Here 12 crystals of space group C2 are checked one at a time for a band gap of 3.7 eV, to within 0.2 eV, using LDA in Quantum ESPRESSO. All structures had been relaxed with PBE before these calculations.

Already known for all candidates is the mean atomic mass, listed below.

| candidate | mean atomic mass (u) |
|---|---|
| MgScHfIn5O12 | 51 |
| Zr2HfCN2 | 67 |
| MgGeSn2N4 | 49 |
| MgSc4HfIn2O12 | 40 |
| SnCO4 | 32 |
| ScInSi2O7 | 30 |
| Cd6Te3Se2S | 104 |
| Li4TaSbO6 | 36 |
| Ge6Te3Se2S | 84 |
| SiO2 | 20 |
| ZnAg2SiSe4 | 78 |
| Si2GeO6 | 25 |

For crystals of space group C2, the mean atomic mass and the band gap have mostly moved in opposite directions in earlier results. So we pick candidates with that in mind. We start with Ge6Te3Se2S and get 0.2 eV. That is below the target. A crystal with a lower mean atomic mass should help, so SnCO4 (32 u) is next, giving 2.1 eV. Since the result is too low, we turn to SiO2, which has a lower mean atomic mass (20 u). It gives 5.5 eV. By a linear estimate, the target needs a mean atomic mass of about 26 u. Among the remaining crystals, Si2GeO6 is closest at 25 u. Its result is 4.4 eV. The result is too high. We move to ScInSi2O7, whose mean atomic mass is higher at 30 u, and get 3.3 eV. After five runs, nothing fits. Judging from the results and the search rule, the mean atomic mass we need should lie between 25 u and 30 u, and no candidate left to try has a value there. Nearest was ScInSi2O7, with 3.3 eV.